Among 9 crystals of space group Cmc2_1, we search for one with an effective hole mass of 0.28 mₑ within 0.06 mₑ. Candidates are computed one by one using LDA in CP2K. The structures used here come from relaxations with PBEsol.

The table below lists the minimum direct gap of each candidate, known from earlier calculations.

| candidate | minimum direct gap (eV) |
|---|---|
| Ti3N2O3 | 1.760 |
| Zr3N2O3 | 2.787 |
| Ge2N2O | 2.898 |
| Sc2AlN3 | 0.685 |
| Al2InN3 | 2.340 |
| Ge3N2O3 | 1.230 |
| Ga2InN3 | 1.020 |
| AlB2N3 | 4.945 |
| Si2N2O | 5.796 |

Within crystals of space group Cmc2_1, previous results link a larger minimum direct gap mostly to a larger effective hole mass. The next candidate is chosen with this in mind.

1. First in line is Si2N2O, with an effective hole mass of 2.17 mₑ.
2. A smaller minimum direct gap is needed, and Ga2InN3 (1.020 eV) is calculated next, returning 0.31 mₑ.

Since this agrees with the target of 0.28 mₑ, the search ends with this crystal.